**Selecting from crystals that contain tellurium by net spin moment per atom**

This record asks which of 11 crystals that contain tellurium has a net spin moment per atom of 0.543 μB, to within 0.050 μB. The net spin moment per atom is calculated for one candidate at a time with r2SCAN in GPAW 26.7.0. The calculations use structures previously relaxed with a different method, PBEsol.

Earlier calculations give the following values of density of states near the Fermi level for the candidates:

| candidate | structure | DOS within 0.2 eV of the Fermi level (states/eV per atom) |
|---|---|---|
| Mn2GaAgTe4 | I-42m | 0.03 |
| Mn3CrTe4 | P-3m1 | 0.35 |
| LiVTe2 | R-3m | 0.82 |
| MnZnTe2 | R-3m | 0.43 |
| Cr2SbTe | P-6m2 | 0.34 |
| Sr2TiVTe6 | P-3m1 | 0.83 |
| V2SbTe | P-6m2 | 0.56 |
| RbMnTe2 | I-4m2 | 0.37 |
| ZnCrTe2 | R-3m | 0.39 |
| CeTe | rock salt | 3.72 |
| Fe2SbTe | P-6m2 | 0.89 |

For crystals that contain tellurium, earlier results link a higher density of states near the Fermi level to a smaller net spin moment per atom in most cases, so candidates were chosen with this in mind.

First candidate: Sr2TiVTe6, 0.157 μB.

The value is below the target, so Mn2GaAgTe4 is chosen for its lower density of states near the Fermi level of 0.03 states/eV per atom. Its result is 1.249 μB.

Draw a straight line through the last two results. It reaches the target near a density of states near the Fermi level of 0.55 states/eV per atom. The closest remaining candidate is V2SbTe (0.56 states/eV per atom), and it gives 1.027 μB.

The value is above the target, so LiVTe2 is chosen for its higher density of states near the Fermi level of 0.82 states/eV per atom. Its result is 0.515 μB.

As this is close enough to the target of 0.543 μB, no further crystals were examined.